Among 14 crystals of space group C2/m, one with a band gap of 4.66 eV, within 0.20 eV, was sought. The band gap was calculated for one candidate at a time with VASP at the HSE06 level. The crystal structures had been relaxed beforehand with LDA.

The mean atomic mass was available for every candidate in advance and is tabulated below.

| candidate | mean atomic mass (u) |
|---|---|
| Mn2P2O7 | 26 |
| Si5Ge | 36 |
| In2Si2O7 | 36 |
| Li2TaSbN4 | 47 |
| Li2HfO3 | 40 |
| In2Ge2O7 | 44 |
| AlInCu2O4 | 42 |
| HfSi3O8 | 33 |
| Si5Sn | 43 |
| Pb4Te2SeS | 149 |
| Ge4Te2SeS | 82 |
| Si3Ge | 39 |
| TiO2 | 27 |
| Sr2ZrHfS4O2 | 61 |

Since, for crystals of space group C2/m, a higher mean atomic mass has mostly been accompanied by a smaller band gap in earlier results, candidates are chosen with this in view. The calculations began with TiO2, whose band gap came out as 4.42 eV. The value falls short of the target. Accordingly, Mn2P2O7, whose mean atomic mass is lower at 26 u, was calculated next and yielded 4.55 eV. This crystal meets the tolerance and is recorded as the result of the search, which required two runs.